Among 11 crystals that contain zirconium, the aim is one with a minimum direct gap of 3.366 eV, give or take 0.090 eV. The minimum direct gap is calculated with PBE in GPAW for one candidate after another.

Earlier calculations already give the formation energy of each candidate, as the table shows.

```json
[
  {"candidate": "ZrHfTi2O8", "structure": "P-4m2", "formation energy (eV/atom)": -3.10},
  {"candidate": "ZrTiMn2O6", "structure": "R3", "formation energy (eV/atom)": -2.43},
  {"candidate": "BaCaZr2O6", "structure": "Cmmm", "formation energy (eV/atom)": -3.23},
  {"candidate": "Ba3Zr2HfO9", "structure": "Cmmm", "formation energy (eV/atom)": -3.30},
  {"candidate": "CaZrO3", "structure": "R-3", "formation energy (eV/atom)": -3.31},
  {"candidate": "ZrTiO4", "structure": "Cmmm", "formation energy (eV/atom)": -3.17},
  {"candidate": "ZrTiGe2O6", "structure": "I4mm", "formation energy (eV/atom)": -2.21},
  {"candidate": "ZrTeO4", "structure": "Cmmm", "formation energy (eV/atom)": -2.09},
  {"candidate": "SrCaZr2O6", "structure": "Amm2", "formation energy (eV/atom)": -3.23},
  {"candidate": "SrZrTiPbO6", "structure": "Pmm2", "formation energy (eV/atom)": -2.79},
  {"candidate": "Zr2HfTiO8", "structure": "Cmmm", "formation energy (eV/atom)": -3.30}
]
```

A useful pattern holds for crystals that contain zirconium in earlier results: a higher formation energy mostly comes with a smaller minimum direct gap.

A calculation for ZrTiO4 opens the search and yields 2.226 eV. To bring the value up, a crystal with a lower formation energy is chosen: CaZrO3, at −3.31 eV/atom. It gives 4.830 eV. Too high, then. Next is BaCaZr2O6, whose formation energy of −3.23 eV/atom is higher, and it yields 3.333 eV. That matches the target of 3.366 eV, so this crystal is the one sought.